We have 11 crystals of space group Cm that contain sulfur and want one with a bulk modulus of 46.9 GPa, allowing 1.0 GPa. Calculations with PBEsol in the unnamed code are made for one candidate at a time.

We start from values of mean nearest-neighbour distance that were already calculated for every candidate:

| candidate | mean nearest-neighbour distance (Å) |
|---|---|
| Cu2HgSiSeS3 | 2.25 |
| Ge6Te2Se3S | 2.65 |
| Ge3TeSeS | 2.61 |
| Mg2Cd2Te3S | 2.64 |
| Hg4SeS3 | 2.55 |
| Cu2HgGeTeSeS2 | 2.37 |
| Cu2HgSnTeSeS2 | 2.40 |
| Hg2SeS | 2.57 |
| Cu2HgSiTeSeS2 | 2.31 |
| Ti3SeS2 | 2.45 |
| ZnHg3Te2S2 | 2.53 |

Earlier results for crystals of space group Cm that contain sulfur show that those with a larger mean nearest-neighbour distance mostly have a lower bulk modulus. We use this to guide the choice. Our first candidate, ZnHg3Te2S2, has a bulk modulus of 51.4 GPa. Too high, then, and so the next candidate should have a larger mean nearest-neighbour distance. We take Hg4SeS3 (2.55 Å) and find 56.9 GPa. The result for Hg4SeS3 moved away from the target, against the rule of thumb, so the mean nearest-neighbour distance is not all that counts. We continue the search. Since we are above the target, we choose a crystal with a larger mean nearest-neighbour distance. Ge3TeSeS, at 2.61 Å, gives 46.0 GPa. The search is finished, since this crystal comes close enough to 46.9 GPa. It took three runs.